We sought to identify which of 13 crystals that contain zinc has a minimum direct gap of 2.0 eV, to within 0.1 eV, by calculating the minimum direct gap of one candidate at a time with HSE06 in VASP. All calculations were carried out on structures relaxed beforehand with PBE. The candidates and their known mean atomic masses are listed in the table below.

| candidate | structure | mean atomic mass (u) |
|---|---|---|
| Zn4HgTeSe4 | Imm2 | 91 |
| TiZnBi2O6 | Amm2 | 63 |
| ZnHg2Te2Se | I-4m2 | 133 |
| ZnCdSn2O4 | Amm2 | 60 |
| ZnSnTeSe | P3m1 | 98 |
| Zn5Te3Se2 | R3m | 87 |
| Mg2Zn2SeS3 | Pm | 44 |
| ZnPbTe2 | P-4m2 | 132 |
| Zn2PbAsP | P4mm | 89 |
| Cu2ZnSnSe4 | I-42m | 78 |
| ZnAg2SnO4 | C2/m | 58 |
| Zn4TeSeS2 | P3m1 | 67 |
| MgZn3HgTe5 | R3m | 106 |

In previous work on crystals that contain zinc, crystals with a higher mean atomic mass were found for the most part to have a smaller minimum direct gap. This observation informed the order in which candidates were examined. The first candidate, ZnPbTe2, gave a minimum direct gap of 1.8 eV. With the result below the target, the search moved to MgZn3HgTe5, whose mean atomic mass is lower at 106 u, and obtained 1.2 eV. The calculation for MgZn3HgTe5 moved the result in the wrong direction, showing that other factors besides the mean atomic mass play a part. The search went on. With the result below the target, the search moved to Zn5Te3Se2, whose mean atomic mass is lower at 87 u, and obtained 1.4 eV. Since the value was too low, Cu2ZnSnSe4 was calculated next, its mean atomic mass of 78 u being lower. The result was 0.5 eV. Contrary to the rule of thumb, the value for Cu2ZnSnSe4 lies further from the target, so the mean atomic mass is not all that matters. The search was continued. To raise the value, a candidate with a lower mean atomic mass was selected. Mg2Zn2SeS3, with 44 u, gave 3.1 eV. Linear estimation from the two most recent results points to a mean atomic mass of about 58 u. Among the remaining crystals, ZnAg2SnO4, with 58 u, is closest and gave 2.0 eV. As the value lies within the tolerance, this is the crystal sought, found after six runs.